**Finding the thickness of a film with (001) faces that gives Tc (fcc) a chosen density of states near the Fermi level**

The density of states near the Fermi level of Tc (fcc) is to reach 1.281 states/eV per atom within 0.004 states/eV per atom. The thickness of a film with (001) faces needed is found by calculations with LDA in FLEUR. The structures used had been relaxed with PBE. Runs are possible only at 3.9, 7.7, 11.6 and 15.5 Å.

At 3.9 Å the value is 1.288 states/eV per atom. The first run used the extreme setting, and its value was too high, so only settings on one side remain. Next is 11.6 Å, giving 1.223 states/eV per atom. Since the target falls between the runs at 3.9 Å and 11.6 Å, 7.7 Å is next. It gives 1.279 states/eV per atom. That matches 1.281 states/eV per atom within tolerance, and the search stops here, after three runs.